**Band gap among crystals that contain zinc**

The search looked for a band gap of 3.999 eV, within 0.100 eV, among 11 crystals that contain zinc. Each candidate was calculated in turn in CP2K at the PBE+D3(BJ) level. Values of formation energy from earlier calculations were available for all candidates and are given below.

| candidate | structure | formation energy (eV/atom) |
|---|---|---|
| LaZnCu | Imm2 | -0.2436 |
| MgZn3Si4N8 | P1 | -1.0111 |
| Ca2ZnBi2 | Ibam | -0.6390 |
| ZnGeN2 | R3m | -0.1065 |
| MgZnSn2O6 | R3 | -1.7236 |
| Zn3Te2Se | P3m1 | -0.4725 |
| ZnSnAs2 | P3m1 | -0.0790 |
| ZnSO4 | F-43m | -1.2177 |
| Zn5CdSe6 | Amm2 | -0.3164 |
| Zn3Cd3HgSe7 | R3m | -0.5074 |
| Zn4CdTe2S3 | R3m | -0.6581 |

Earlier results for crystals that contain zinc showed that those with a higher formation energy mostly had a smaller band gap, and this guided the choice of candidates.

ZnSnAs2 was calculated first. Its band gap was 0.000 eV.

To raise the value, ZnSO4 was calculated next, its formation energy being -1.2177 eV/atom and thus lower. The result was 4.017 eV.

The crystal therefore met the requirement, and the search stopped here.